Target for ScAlGaInO6 (Cm): a volume per atom of 11.972 Å³, within 0.030 Å³. I change the biaxial strain in the (001) plane and calculate each setting with PBE in VASP 6.6.1. The settings open to me are -1.5, -0.75, 0, +0.75 and +1.5 %, and nothing else.

At +1.5 % the result is 12.477 Å³. Result is too high. From physics, stretching a crystal usually gives it more volume. Next I ran 0 %, and it gave 12.218 Å³. A straight line through the last two runs reaches the target at about -1.42 %. The nearest setting available is -1.5 %, which gives 11.969 Å³. This is within tolerance, so the search ends after three runs.